Goal: among 14 crystals of space group Pmm2 that contain tin, find one with a lattice parameter a of 4.077 Å, within 0.040 Å. Lattice parameter a is calculated one candidate at a time with GFN1-xTB in tblite 0.8.0.

Known mean atomic mass for each candidate:

```
candidate   mean atomic mass (u)
SiGeSn2                       85
Si5Ge6Sn                      58
Si7Sn                         39
Si3GeSn4                      79
Si3GeSnC3                     39
SiSn                          73
SiGeSn                        73
Si11Sn                        36
Si3Ge4Sn                      62
Si3SnC4                       31
Si5Ge2SnC4                    38
Si5Ge2Sn5                     73
Ge11Sn5                       87
Ge5Sn3                        90
```

Earlier results on crystals of space group Pmm2 that contain tin show a trend: where mean atomic mass is higher, lattice parameter a is mostly larger. Candidates are chosen with this in mind.

Starting point Si3SnC4, result 3.184 Å.

Result too low. Next candidate Si3GeSn4, mean atomic mass 79 u, higher than before. Result 4.205 Å.

The result is above target, so SiGeSn, with a lower mean atomic mass of 73 u, is next. It gives 4.134 Å.

This is too high, so a crystal with a lower mean atomic mass comes next: Si3Ge4Sn, whose mean atomic mass is 62 u. It gives 4.098 Å.

That matches the target of 4.077 Å, so this crystal is the answer. Search closed after four runs.